**Matching a target Young's modulus within crystals of two elements**

Among 9 crystals of two elements we look for a crystal whose Young's modulus is 65 GPa to within 10 GPa. Each candidate is calculated separately with TPSS, using VASP 6.6.1.

For each candidate, the table lists the mean nearest-neighbour distance obtained in earlier calculations.

```
candidate	mean nearest-neighbour distance (Å)
GaAs (zinc blende)	2.47
AlN (NiAs type)	2.05
AlP (zinc blende)	2.38
WS3 (ReO3 type)	2.34
SnSe (rock salt)	3.02
MgAg3 (Cu3Au type)	2.91
WO3 (ReO3 type)	1.92
InP (zinc blende)	2.58
SnTe (rock salt)	3.19
```

For crystals of two elements, earlier results suggest that a larger mean nearest-neighbour distance usually comes with a lower Young's modulus, so the choice follows that trend.

The first candidate is AlP. Its Young's modulus comes out as 122 GPa. Since the value exceeds the target, we turn to a crystal with a larger mean nearest-neighbour distance, InP (2.58 Å). Its result is 79 GPa. The last value is too high. Choosing a larger mean nearest-neighbour distance leads to MgAg3, with a mean nearest-neighbour distance of 2.91 Å, which gives 90 GPa. Against the rule of thumb, MgAg3 lies further from the target than the previous candidate. Factors other than the mean nearest-neighbour distance also play a part. The search continues. A candidate with a larger mean nearest-neighbour distance should bring the value down. The next one is SnSe, whose mean nearest-neighbour distance is 3.02 Å, and it gives 73 GPa. The search ends here after four runs: this crystal meets the target.